At which biaxial strain in the (001) plane does the volume per atom of Cu2SnS3 (Cc) reach 20.31 Å³, within 0.04 Å³? We answer this with PW91 calculations in SIESTA 5.4.2. Only the settings -3, -2, -1 and 0 % are admissible for the calculations.

The search begins at 0 %, with a result of 20.82 Å³. The value obtained so far is too high. It is known that stretching a crystal usually gives it more volume, so the search moves to -1 % and obtains 20.57 Å³. Drawing a straight line through the last two results points to about -2.0 %. The run at -2 %, closest to this, gives 20.32 Å³. The result is close enough to the target of 20.31 Å³, so no further runs are needed.

For reference, each run is listed below in order of execution.

```
strain (%)  volume per atom (Å³)
0                          20.82
-1                         20.57
-2                         20.32
```